Setting the strain along [001] under uniaxial stress to get the target density for InNi2Sb (Pmn2_1)

To see where the density of InNi2Sb (Pmn2_1) comes to 9.198 g/cm³ within 0.005 g/cm³, I varied the strain along [001] under uniaxial stress and calculated each case with PBEsol in Quantum ESPRESSO 7.5. I can't choose the setting freely. The runs can be done at -4.5, -3, -1.5 and 0 % and at no other values.

At 0 %, the first result was 9.164 g/cm³. The value so far was too low. Since stretching a crystal usually lowers its density, I knew which side to go to, and the next run at −3 % gave 9.236 g/cm³. A linear estimate from the two latest runs gives about −1.4 %. The nearest available setting is −1.5 %, and there the result was 9.201 g/cm³. This meets the target of 9.198 g/cm³ within the tolerance, and I ended the search after three runs.